### Search over biaxial strain in the (001) plane for a target volume per atom in Ga3Fe (P4_2/mnm)

For Ga3Fe (P4_2/mnm), the goal is a volume per atom of 16.6 Å³ within 0.1 Å³, and the biaxial strain in the (001) plane that gives it is sought through PBE calculations in VASP 6.6.1. Runs are possible at -1.5, 0, +1.5 and +3 % only, so the answer has to be one of these settings.

The search begins at 0 %, with a result of 16.1 Å³. With the value too low, the choice of the next setting follows from the fact that stretching a crystal usually gives it more volume. It is +3 %, with a result of 16.6 Å³. Here the target of 16.6 Å³ is met within the tolerance, after two runs in total.